To find which of 14 crystals that contain tantalum had a maximum zone-centre phonon frequency without LO shift of 640.3 cm⁻¹ (tolerance 20.0 cm⁻¹), I calculated the maximum zone-centre phonon frequency without LO shift candidate by candidate using UPET with PET-OMat-S.

Values of mean nearest-neighbour distance for all candidates were available from earlier calculations, as follows:

| candidate | structure | mean nearest-neighbour distance (Å) |
|---|---|---|
| TaMoSi3Ge | Amm2 | 2.67 |
| YTaO4 | P-4m2 | 2.11 |
| TaWMoAs3 | R3 | 2.58 |
| TaNiSi2 | Pmn2_1 | 2.46 |
| TiTaNb5N7 | I4mm | 2.18 |
| TaNb3Bi2As2 | Cm | 2.69 |
| ZrTaSi4 | F222 | 2.61 |
| TaCo4Ni2Mo | Amm2 | 2.49 |
| TiTaAl4 | F222 | 2.73 |
| Zr3Ta2Al | R32 | 3.03 |
| Ta3Al | Pm-3n | 2.68 |
| Ta5Ag3 | C2/m | 2.71 |
| Ta7NbC8 | C2/m | 2.23 |
| TaNbMo2 | Heusler | 2.80 |

Earlier results for crystals that contain tantalum showed that those with a larger mean nearest-neighbour distance mostly had a lower maximum zone-centre phonon frequency without LO shift, so I used that to guide the choice.

First I calculated TaNiSi2. Its maximum zone-centre phonon frequency without LO shift was 407.7 cm⁻¹.

The result fell short, so the next pick was YTaO4, which has a smaller mean nearest-neighbour distance (2.11 Å). That gave 650.0 cm⁻¹.

Since that was close enough to 640.3 cm⁻¹, this crystal was the one sought.